### Finding the biaxial strain in its plane at which WMoS4 (single layer) reaches a target minimum direct gap

At what biaxial strain in its plane does WMoS4 (single layer) reach a minimum direct gap of 2.2 eV, within 0.1 eV? Calculations with GLLB-SC in GPAW 26.7.0 can answer that, as follows. The atomic positions and cell shapes were taken from a prior PBEsol relaxation. The set of settings is fixed at -1.5, 0, +1.5 and +3 %, and runs outside that set are not possible.

Starting at 0 %, the calculation gives 2.5 eV. The value is above the target. With only one point the direction is unknown, so I tried +3 % next, which gives 1.9 eV. Drawing a straight line through the last two points puts the target near +1.5 %. I used +1.5 %, the closest available setting, and got 2.2 eV. That counts as a match for the target, and the search is finished after three runs.

For reference, the table below lists every run from above in the order they were run.

\begin{tabular}{lr}
\hline
strain (\%) & minimum direct gap (eV) \\
\hline
0 & 2.5 \\
3 & 1.9 \\
1.5 & 2.2 \\
\hline
\end{tabular}